## A target Debye temperature among crystals that contain niobium

Among 16 crystals that contain niobium, the aim is to find one with a Debye temperature of 475.1 K, within 10.0 K. The Debye temperature is calculated with MACE-MPA-0 in MACE, one candidate at a time.

The following table gives the known mean atomic mass of each candidate.

| candidate | mean atomic mass (u) |
|---|---|
| NbMnN (I-4m2) | 54.0 |
| NbSiC2 (R3m) | 36.3 |
| HfNb2VSi8 (Imm2) | 53.3 |
| TiTaNb2 (P4mm) | 103.7 |
| NbGaC2 (R3m) | 46.7 |
| TaNbVC3 (P3m1) | 60.1 |
| NbAlWC (P6_3mc) | 78.9 |
| TaNbMo2 (Cmm2) | 116.4 |
| Ta3Nb5N8 (P-6m2) | 70.0 |
| Nb3CoAgMo3 (R3) | 91.7 |
| NbWSi4 (I4_1/amd) | 64.8 |
| HfNbGe2O8 (I-4m2) | 45.4 |
| TiNb2Re (P2/m) | 105.0 |
| TiNbAsC (P4/mmm) | 56.9 |
| NbCo6Ge6 (P6/mmm) | 67.9 |
| TiNbGe (P-62m) | 71.1 |

Among crystals that contain niobium, a higher mean atomic mass mostly goes with a smaller value of the Debye temperature, according to earlier results. The search uses this relation. The first candidate is TiNb2Re. Its Debye temperature comes out as 322.2 K. Too low a value calls for a lower mean atomic mass. The candidate NbAlWC, with 78.9 u, is calculated next and gives 441.8 K. A linear estimate based on the two most recent results suggests a mean atomic mass of about 71.6 u. The nearest remaining crystal is TiNbGe, whose mean atomic mass is 71.1 u. It gives 476.9 K. It meets the target of 475.1 K within the tolerance. The search ends after three runs.